## Matching a wanted mean nearest-neighbour distance within crystals that contain tantalum

SevenNet-l3i5 calculations in SevenNet 0.13.0, one candidate at a time, are used to find which of 9 crystals that contain tantalum has a mean nearest-neighbour distance of 2.22 Å to within 0.01 Å. The mean atomic mass is already known for every candidate:

```
candidate	structure	mean atomic mass (u)
Na2TaNbO6	Fm-3m	42
TaNbN2	Pmma	75
Ta2Al3Ni	P6_3/mmc	84
Ta2CuO6	P4_2/mnm	58
Ta2O5	I4/mmm	63
Ta2Nb3N5	P-6m2	71
CaTaNO2	P4mm	53
BaSrYTaO6	F-43m	59
KLiTaNbO6	R3	42
```

The choice of candidates follows a trend seen earlier for crystals that contain tantalum. Those with a higher mean atomic mass mostly have a larger mean nearest-neighbour distance.

Starting with Ta2CuO6: 2.01 Å.

To bring the value up, TaNbN2 is chosen for its higher mean atomic mass (75 u). Result: 2.22 Å.

This crystal is the one that was looked for, and the search ends.